### Screening crystals of four elements for a target value of mean nearest-neighbour distance

The task is to find one of 12 crystals of four elements whose mean nearest-neighbour distance is 2.202 Å, within 0.020 Å. The mean nearest-neighbour distance is obtained from calculations with r2SCAN+SOC in the unnamed code, made for a single candidate at a time. The table below lists the mean atomic mass, already known, for each of the candidates.

| candidate | structure | mean atomic mass (u) |
|---|---|---|
| TaWSi2Ge2 | Amm2 | 94.4 |
| Sc3AgAs2Se2 | P-4m2 | 68.8 |
| MgCd5Te3Se3 | P3m1 | 100.5 |
| Hg6Te3SeS2 | P31m | 144.1 |
| CuAuPdSn2 | P3m1 | 120.9 |
| Mg2GaAgTe4 | I-42m | 92.1 |
| Cs2NaYBr6 | Fm-3m | 85.7 |
| Sr2SnSbP2 | P4mm | 79.6 |
| V3Ga2WC2 | P3m1 | 62.5 |
| ZnSiSbAs | I2_12_12_1 | 72.5 |
| Ga3BAs3N | Cm | 57.3 |
| TiTa2NbN4 | Pmm2 | 69.8 |

For crystals of four elements, earlier results suggest a simple guide: a higher mean atomic mass usually comes with a larger mean nearest-neighbour distance. The choice of candidates follows this rule. For the first candidate, Sr2SnSbP2, the mean nearest-neighbour distance is found to be 2.659 Å. The value is above the target, and the next candidate is therefore Ga3BAs3N, whose mean atomic mass of 57.3 u is lower. Its result is 2.041 Å. On a linear estimate from the last two results, the target corresponds to a mean atomic mass of roughly 63.1 u. The closest remaining candidate is V3Ga2WC2, at 62.5 u, which yields 2.194 Å. With this value inside the tolerance, the crystal in question has been found.